The aim was to find the strain along [100] under uniaxial stress at which the uniaxial stress of AgBi2S3Br (P2_1/m) reached 0.62 GPa, within 0.08 GPa. This was determined by calculations with PBEsol in GPAW 26.7.0. The runs were restricted to the following settings: -2.4, -1.2, +1.2 and +2.4 %.

Starting at -1.2 %, the calculation returned -0.53 GPa. It was known that more stretching needs more tensile stress. As the value was too low, +1.2 % was chosen next, and it gave 0.47 GPa. The direction was right but the step too short, and a run further on, at +2.4 %, followed, giving 0.87 GPa. The search ended without a matching setting. Between +1.2 % and +2.4 %, which were adjacent, the results bracketed 0.62 GPa without either lying within the tolerance. The nearest value, 0.47 GPa, belonged to +1.2 %. A straight line through both results crossed 0.62 GPa near +1.6 %.